**The lattice parameter c of MgCoO2 (R-3m) as a function of pressure**

The aim is to find the pressure at which the lattice parameter c of MgCoO2 (R-3m) reaches 14.631 Å, within 0.010 Å. This is determined by a series of SevenNet-l3i5 calculations in SevenNet 0.13.0. Calculations are available only at the following settings: 0, 2, 4, 6 and 8 GPa.

The search begins at 0 GPa, where the result is 14.821 Å.
The result up to this point is too high. Given that pressure usually shortens the lattice parameters, the setting 4 GPa is examined next. It gives 14.714 Å.
A linear estimate from the two latest runs gives approximately 7.1 GPa. The nearest available setting is 8 GPa, where the result is 14.630 Å.
The result at 8 GPa, 14.630 Å, is sufficiently close to 14.631 Å. In total, three runs were needed.